Task: which of 9 films with (010) faces has an electron affinity of 3.233 eV, within 0.060 eV? We calculate the electron affinity with PBEsol in SIESTA 5.4.2, one candidate at a time. Before these calculations, the structures were relaxed with a different method, r2SCAN. The table below shows the band gap for each candidate. These values come from earlier calculations.

```
candidate,crystal structure,film,band gap (eV)
LaLuY2O6(010),Cm,3.6 Å,2.96
Sc2AlIn3N6(010),C2/m,14.4 Å,0.44
Lu2Se3(010),Immm,11.0 Å,1.46
Zn5TeSeS3(010),Imm2,5.9 Å,1.62
Al3AsPN(010),Imm2,3.7 Å,1.31
Zn2CdHg2Te5(010),Imm2,4.5 Å,1.91
Nb2O5(010),Pmmn,12.8 Å,1.23
BaNiF4(010),Cmc2_1,7.2 Å,0.58
TaAsO(010),P2_1/c,5.6 Å,0.18
```

Which candidate comes next? For films with (010) faces, earlier results help. A larger band gap there mostly means a smaller electron affinity.

First we calculate Al3AsPN(010). Its electron affinity is 3.582 eV. The result is too high, so we go to a larger band gap. The next candidate is Zn5TeSeS3(010) (band gap 1.62 eV). We get 3.570 eV. The result is too high. Next comes a crystal with a larger band gap. We take Zn2CdHg2Te5(010) (1.91 eV) and get 3.210 eV. This matches the target of 3.233 eV. The search ends here.